For Ni5Pt (Cmmm), the density should come to 11.497 g/cm³, within 0.006 g/cm³, and the task is to find the strain along [001] under uniaxial stress that does this. Calculations are made with MACE-MPA-0 in MACE. Runs are possible only at the following settings: -2, -1, 0, +1 and +2 %.

The run at 0 % comes out at 11.468 g/cm³.

So far the result is too low. It is known that stretching a crystal usually lowers its density. That points to −2 % as the next setting, and it gives 11.518 g/cm³.

A straight line through the last two runs reaches the target at about −1.2 %. The nearest available setting is −1 %, which gives 11.495 g/cm³.

This lies within the tolerance of the target, so the search ends here.